This search aims to find which of 12 crystals of space group P4/nmm that contain nitrogen reaches a volume per atom of 9.18 Å³, to within 0.20 Å³. The calculations use r2SCAN in the unnamed plane-wave code, one crystal after another.

For every candidate, the mean atomic mass is known in advance and given in the following table.

| candidate | mean atomic mass (u) |
|---|---|
| YInN2 | 57.9 |
| AlNiBN | 27.6 |
| TaCrN | 82.3 |
| TaSN | 75.7 |
| HfNbN | 95.1 |
| TiTa2N | 105.9 |
| ZrTaN | 95.4 |
| ZrHfN2 | 74.4 |
| ScInN2 | 46.9 |
| Ti2CN | 30.4 |
| HfTaN2 | 96.9 |
| TiInN2 | 47.7 |

In earlier calculations on crystals of space group P4/nmm that contain nitrogen, a higher mean atomic mass has mostly been accompanied by a larger volume per atom, which gives the search a sensible direction. The first candidate is TiInN2, and its volume per atom comes out at 11.19 Å³. That is too high, so the next candidate should have a lower mean atomic mass: AlNiBN, with 27.6 u. It gives 9.25 Å³. This result is close enough to the target of 9.18 Å³, which makes this crystal the one sought.